Share of Al replaced by In needed for a target density of states near the Fermi level in AlP (NiAs type)

Target: a density of states near the Fermi level of 0.346 states/eV per atom for AlP (NiAs type), within 0.008 states/eV per atom. Setting varied: share of Al replaced by In. Method: PBEsol in VASP. Values are available at 0, 12.5, 62.5, 75 and 100 %. Other settings have no entries.

First run: at 12.5 %, 0.212 states/eV per atom.

This is below the target, and the direction is not yet known. The next run is at 0 % and gives 0.197 states/eV per atom.

This moved away from the target. So we go the other way, to 75 %. The result is 0.298 states/eV per atom.

The direction is right, but the step was too small. A run at 100 % gives 0.350 states/eV per atom.

The result is within the tolerance, so no further run is needed.

Interpolating between the runs gives about 98.1 % for exactly 0.346 states/eV per atom.

All runs from this search are listed below in the order they were made.

| share replaced (%) | DOS within 0.4 eV of the Fermi level (states/eV per atom) |
|---|---|
| 12.5 | 0.212 |
| 0 | 0.197 |
| 75 | 0.298 |
| 100 | 0.350 |